We ask at which share of Ge replaced by Sn the formation energy of SiGe (Pm) reaches 0.088 eV/atom, within 0.008 eV/atom. We answer this with PBEsol calculations in CP2K. Calculations are available only at 0, 25, 50, 75 and 100 %.

We begin with 0 %, which gives 0.027 eV/atom. At the edge of the available range, the first setting gives a value below the target. The search is thus restricted to one side. Setting 50 % is tried next and yields 0.107 eV/atom.

The results at 0 % and 50 % bracket the target. The next run uses 25 %, between the two. This yields 0.082 eV/atom. This is within the tolerance, so no further run is needed.